This search covers 11 crystals of two elements. The aim is a transverse speed of sound of 2.319 km/s, within 0.080 km/s, calculated with PET-MAD-S 1.6 in UPET, one crystal after another.

For each candidate, the mean nearest-neighbour distance is already known from earlier calculations. The table collects these values.

| candidate | structure | mean nearest-neighbour distance (Å) |
|---|---|---|
| SiC | zinc blende | 1.8872 |
| MgS | wurtzite | 2.4513 |
| GaAs | NiAs type | 2.6785 |
| Na5Li | P-3m1 | 3.4991 |
| AlSb | zinc blende | 2.6776 |
| MgO | wurtzite | 1.9716 |
| LaH2 | fluorite | 2.4566 |
| LaO | rock salt | 2.5747 |
| MgSe | wurtzite | 2.5779 |
| Na3Sb | I4/mmm | 3.2205 |
| SnC | rock salt | 2.3725 |

Among crystals of two elements, a larger mean nearest-neighbour distance mostly goes with a lower transverse speed of sound, according to earlier results. The search uses this to pick candidates.

We begin the search at LaH2, which yields 2.657 km/s. That is too high, so we move to a crystal with a larger mean nearest-neighbour distance: LaO, at 2.5747 Å. It gives 2.887 km/s. Against expectation, LaO takes us further from the target. Clearly the mean nearest-neighbour distance is not the only factor. We carry on. Since the value is too high, we try GaAs, which has a larger mean nearest-neighbour distance (2.6785 Å). Result: 1.498 km/s. A straight line through the last two results puts the target at a mean nearest-neighbour distance of about 2.6171 Å. Of the candidates left, MgSe comes nearest (2.5779 Å) and gives 2.301 km/s. That matches 2.319 km/s, and the search ends with this crystal after four runs.